The task is to find the pressure at which KNbO3 (R3m) has a band gap of 3.16 eV, within 0.02 eV. Calculations with G0W0@PBE, run in ABINIT, provide the answer. All geometries had first been relaxed with PBEsol, a different method from the one used here. The available runs cover 0, 2, 4 and 6 GPa and nothing in between.

The first run, at 0 GPa, gives 3.41 eV. The search began at one boundary of the settings, where the value proved too high. Moving to the only side left, it tries 2 GPa and finds 3.27 eV. Drawing a straight line through the last two points puts the target near 3.6 GPa. The closest setting we can use is 4 GPa, and it yields 3.17 eV. This result falls inside the tolerance, and the search stops here.